The electron affinity is calculated with PBEsol in ABINIT 10.8.3 for one candidate at a time, until one of 12 films with (010) faces gives 4.44 eV within 0.10 eV. The table below lists the band gap of every candidate, as obtained in earlier calculations.

```
candidate,crystal structure,film,band gap (eV)
YSc2In2N5(010),Immm,9.3 Å,1.375
AlBN2(010),Cm,8.1 Å,2.043
Al4GaAsP4(010),Cm,5.8 Å,0.343
ZrHfO4(010),P2_1/m,7.1 Å,3.514
AlGa5P6(010),Cm,5.8 Å,0.305
Ge2SiN4(010),P2_1/m,4.6 Å,0.531
Y2Si2O7(010),P2_1/c,16.2 Å,4.258
Al2GaP3(010),Imm2,11.6 Å,1.162
CaH2(010),Pnma,7.1 Å,2.960
AlH3(010),Pnnm,3.7 Å,3.050
AlHO2(010),Pnma,7.1 Å,3.918
Al3GaP4(010),Cm,9.6 Å,1.671
```

For films with (010) faces, earlier calculations indicate that the electron affinity is mostly smaller where the band gap is larger. Candidates are selected with this in mind. An electron affinity of 5.20 eV is obtained for AlGa5P6(010), the first candidate. Since the value is too high, Al2GaP3(010) is calculated next for its larger band gap of 1.162 eV. The result is 4.39 eV. With 4.39 eV, Al2GaP3(010) meets the target of 4.44 eV. In all, two runs were made.